Reaching a chosen bulk modulus in VZn3 (Cu3Au type) by adjusting pressure

The question here concerns VZn3 (Cu3Au type): what pressure brings its bulk modulus to 153 GPa, give or take 2 GPa? Calculations with PBEsol, carried out in VASP 6.6.1, provide the answer. Runs can be made at 0, 2, 4 and 8 GPa, but not at values in between or beyond these.

A first calculation at 0 GPa returns 135 GPa. The first run already used a setting at one end of the available range, and its value came out too low. Only settings on one side of it are therefore left to try, so the search moves on to 2 GPa, which gives 144 GPa.

The linear estimate based on the two most recent runs is about 4.0 GPa. Since 4 GPa is the nearest setting available, we calculate there and find 154 GPa. The result is close enough to the target value of 153 GPa to fall within the tolerance, and the search is complete after three runs.